The question here is what strain along [001] under uniaxial stress brings the minimum direct gap of GaInN2 (P-4m2) to 0.349 eV, to within 0.007 eV. Calculations with PBEsol in SIESTA answer it. The runs are limited to the following settings: -2.4, -1.2, 0, +1.2 and +2.4 %.

Run 1 at 0 % comes out at 0.424 eV. Above target. To see which way to go, the next run is at +1.2 %, with 0.386 eV. A straight line through the last two runs reaches the target at about +2.4 %. The nearest available setting is +2.4 %, which gives 0.346 eV. That is within the tolerance, so the search stops here.